Target: a band gap of 2.501 eV, within 0.200 eV, for one of 10 crystals of space group P6_3mc. Calculations are done one at a time with HSE06@PBE in GPAW 26.7.0. The crystal structures were relaxed beforehand with PBEsol.

Already available for all candidates is the mean atomic mass:

| candidate | mean atomic mass (u) |
|---|---|
| Al2InN3 | 35 |
| Al3BN4 | 18 |
| KMgAs | 46 |
| KZnSb | 75 |
| MgZn2O3 | 34 |
| ZrSiO4 | 31 |
| AlGa2P3 | 43 |
| SiGe | 50 |
| SiSn6O8 | 58 |
| Zn2Sn3O8 | 47 |

For crystals of space group P6_3mc, earlier results link a higher mean atomic mass with a smaller band gap in most cases. Candidates are picked with this in mind. For Al3BN4, taken first, the band gap is 4.804 eV. The result is above target. Next comes Al2InN3, whose mean atomic mass is higher at 35 u, and it gives 2.444 eV. It meets the target of 2.501 eV. This is the crystal sought.